# Finding the strain along [1-100] under uniaxial stress that gives Fe2TeSe (P-6m2) the wanted net spin moment per atom

So here's the problem: for Fe2TeSe (P-6m2), what strain along [1-100] under uniaxial stress gives a net spin moment per atom of 0.992 μB, to within 0.005 μB? We'll work it out with PBEsol calculations in SIESTA. Runs exist for -3, -1.5, 0, +1.5 and +3 %. Those are the only settings we can pick from.

At 0 %, the first calculation comes out at 0.968 μB. That's under the target, and a single run doesn't show the direction. So we try +1.5 %, and that gives 0.994 μB. So the result falls within the tolerance, and the search is finished after two runs. Interpolating between the runs, we'd hit exactly 0.992 μB at about +1.38 %.